The task is to find, among 13 crystals that contain lithium, one whose effective electron mass equals 0.617 mₑ within 0.030 mₑ. Each candidate is calculated in turn with Quantum ESPRESSO at the LDA level. The calculations were performed on structures previously relaxed at the PBEsol level. The minimum direct gap of each candidate is known from earlier calculations and is listed in the following table.

```
candidate  structure  minimum direct gap (eV)
Li2TaNbO6        R-3                     2.97
Cs2LiYCl6      Fm-3m                     4.74
LiF        rock salt                     9.03
Li2TaSbO6         R3                     3.49
KLiO          I4/mmm                     1.54
LiBC        P6_3/mmc                     1.33
LiGaC       P6_3/mmc                     1.74
KLiTe         P4/nmm                     2.35
Li5BrCl4        Immm                     5.37
LiCl       rock salt                     6.22
LiAlC       P6_3/mmc                     2.22
LiSiBS4          I-4                     2.85
Li3N          P6/mmm                     1.41
```

In earlier results for crystals that contain lithium, the minimum direct gap and the effective electron mass mostly rise together: a larger minimum direct gap is accompanied by a larger effective electron mass. The choice of candidates follows this trend.

The search is begun with LiSiBS4, for which 0.493 mₑ is obtained. As the value lies below the target, Li2TaNbO6 is selected, having a larger minimum direct gap of 2.97 eV. It gives 0.606 mₑ. The search is ended here, since this crystal is the one sought. It was found after two runs.